**Finding the right biaxial strain in the (001) plane for a chosen mean nearest-neighbour distance in GaAlN2 (P-4m2)**

The goal is a mean nearest-neighbour distance of 1.9031 Å for GaAlN2 (P-4m2), give or take 0.0010 Å. The question is what biaxial strain in the (001) plane gets there. We use PBEsol calculations in the unnamed code to find out. Runs were possible at a fixed set of settings only. These were -2, -1, 0, +1 and +2 %.

The search begins at 0 %, with a result of 1.9086 Å. It is known that stretching a crystal usually moves its atoms apart. With the value too high, the search turns to -2 %. The result there is 1.8970 Å.

A straight line through the last two runs hits the target at about -0.9 %. The nearest available setting is -1 %. It gives 1.9028 Å. This is close enough to the target of 1.9031 Å. The search stops after three runs.